## Looking through crystals that contain titanium for the right density

The aim here is to find, among 13 crystals that contain titanium, one with a density of 6.55 g/cm³ to within 0.10 g/cm³. Each candidate gets its own r2SCAN+D3(BJ) calculation in GPAW, one after the other.

Here is the mean atomic mass of each candidate, which we already know:

| candidate | structure | mean atomic mass (u) |
|---|---|---|
| TiS2 | CdI2 type | 37.33 |
| ZrTiTe4 | P2/m | 108.25 |
| TiPtSe3S | P3m1 | 85.32 |
| TiWSe2S2 | P3m1 | 75.63 |
| TiTeSe2 | Pm | 83.35 |
| HfTi3Se8 | P-3m1 | 79.49 |
| TiPtTe4 | P2/m | 125.56 |
| HfTiS4 | P3m1 | 59.10 |
| TiSe2 | P6_3mc | 68.60 |
| ZrTiSeS3 | P3m1 | 52.37 |
| TiMoS4 | Cm | 45.34 |
| Zr2TiVS8 | P-3m1 | 44.81 |
| TiSnS4 | P3m1 | 49.14 |

Among crystals that contain titanium, a higher mean atomic mass has mostly gone with a higher density in earlier results, so that is our guide here.

1. Starting with TiTeSe2, we get a density of 5.99 g/cm³.
2. The result is below the target, so the next pick has a higher mean atomic mass. That is ZrTiTe4, with 108.25 u, and it gives 6.29 g/cm³.
3. Since we fell short, the next candidate is TiPtTe4, whose mean atomic mass is higher at 125.56 u. It comes out at 7.83 g/cm³.

The search ends here without a match. Going by the results so far and the rule that guided the search, the crystal we want should have a mean atomic mass between 108.25 u and 125.56 u, but none of the untried candidates falls in that range. The closest result came from ZrTiTe4, at 6.29 g/cm³.